Which of 8 crystals that contain zirconium has a formation energy of -0.249 eV/atom, within 0.060 eV/atom? Candidates are calculated one by one with PBE in VASP. Earlier calculations supply volume per atom for all candidates, listed below.

```
candidate    structure  volume per atom (Å³)
ZrTi3B8         P6/mmm                  9.04
La4Zr3O12          R-3                 14.05
ZrHfNi6B          P4mm                 12.40
ZrHfNi3Pt3    P6_3/mmc                 14.93
Zr2CO             R-3m                 12.76
YZr3        Cu3Au type                 24.88
ZrNbAu2           Amm2                 18.79
Zr2V3Ru       P6_3/mmc                 16.63
```

Among crystals that contain zirconium, earlier results link a larger volume per atom to a higher formation energy in most cases. The search uses this to pick the next candidate.

Run 1, Zr2CO: -1.837 eV/atom. Result too low. Next candidate ZrNbAu2, volume per atom 18.79 Å³, larger than before. Result -0.232 eV/atom. The result is close enough to -0.249 eV/atom, so this crystal is the one. Search finished.